Which biaxial strain in the (001) plane gives RbW2O6 (Fm-3m) the mean nearest-neighbour distance we want?

For RbW2O6 (Fm-3m), which biaxial strain in the (001) plane gives a mean nearest-neighbour distance of 2.0317 Å, within 0.0030 Å? I find out by running PBEsol calculations in GPAW 26.7.0. Runs are available at -3, -1.5, 0, +1.5 and +3 % and at no other setting.

The first calculation is at +3 %. It gives 2.0520 Å.
The value so far is too high. Since stretching a crystal usually moves its atoms apart, I know which side to search on, and I try +1.5 % next. It gives 2.0407 Å.
A straight line through the last two runs reaches the target at about +0.3 %. The nearest setting available is 0 %, and it gives 2.0297 Å.
The result lies within the tolerance, so I am done after three runs.